Using PBE+rVV10L in VASP, I look for the biaxial strain in the (0001) plane at which Ni3N (P6_322) reaches a volume per atom of 9.71 Å³, within 0.02 Å³. Runs are available at -2, -1, 0, +1 and +2 % and at no other settings.

The first run, at 0 %, gives 9.82 Å³.

So far the result is too high. Because stretching a crystal usually gives it more volume, the next run used -2 %. It gives 9.66 Å³.

Fitting a straight line to the last two runs, I expect the target near -1.4 %. The run at -1 %, the nearest option, gives 9.74 Å³.

I stop here without a hit. The target, 9.71 Å³, falls between the results for the adjacent settings -2 % and -1 %, and neither result is close enough. I record -1 % as the closest, with 9.74 Å³, and a linear estimate of about -1.4 % for the point where 9.71 Å³ would be reached.